The runs below search for the biaxial strain in the (110) plane that gives NbCoPb (half-Heusler) a maximum zone-centre phonon frequency without LO shift of 233.44 cm⁻¹, allowing 0.90 cm⁻¹ either way. They were done with PBEsol in VASP 6.6.1. The settings covered by the runs are 0, +1.5, +3 and +4.5 %. No other settings can be checked with this data.

The first setting tried is 0 %, and the result is 242.94 cm⁻¹. The first run used a setting at one end of the available range, and its value came out too high. Only settings on one side of it remain, so the next run uses +1.5 %. It gives 239.96 cm⁻¹. A straight line through the last two runs reaches the target at about +4.8 %. The nearest available setting is +4.5 %, which gives 231.87 cm⁻¹. One of the runs at +1.5 % and +4.5 % is above the target and the other below, so +3 % is tried next. It gives 236.28 cm⁻¹. The search ends without a match. Of the available settings, +3 % and +4.5 % are neighbours, and their results fall on either side of 233.44 cm⁻¹. Neither lies within the tolerance. The nearer one is +4.5 %, at 231.87 cm⁻¹. Interpolating linearly between them gives about +4.0 % for the target.